### The density of Ir (fcc) as a function of pressure

At which pressure does the density of Ir (fcc) come to 21.99 g/cm³, within 0.02 g/cm³? We answer this with PBE calculations in VASP. Runs are available at 0, 2.5, 5 and 7.5 GPa and at no other setting.

Our first run uses 7.5 GPa and returns 22.44 g/cm³. It is known that pressure raises the density. As the present result is too high, the search continues with 2.5 GPa and finds 22.15 g/cm³.

The last two runs define a straight line that hits the target at about -0.3 GPa. We calculate at the nearest available setting, 0 GPa, which gives 21.99 g/cm³. That meets the target of 21.99 g/cm³ within the tolerance, and the search stops after three runs.

The next table gives each run from the description above in its original order.

```
pressure (GPa)  density (g/cm³)
7.5                       22.44
2.5                       22.15
0                         21.99
```